For NbW3Se8 (Pm), which share of Se replaced by S gives a mean nearest-neighbour distance of 2.5741 Å, within 0.0070 Å? Each run is a rev-vdW-DF2 calculation in CP2K 2026.2. The set of possible settings is fixed. It consists of 0, 12.5, 62.5, 75 and 100 %.

The search begins at 12.5 %, with a result of 2.5595 Å. Too low. A single run cannot tell which way to go. The next run is at 75 %: 2.4577 Å. By a linear estimate the target lies near 4 %. The nearest setting available is 0 %. Result: 2.5764 Å. The tolerance is met. The search stops here.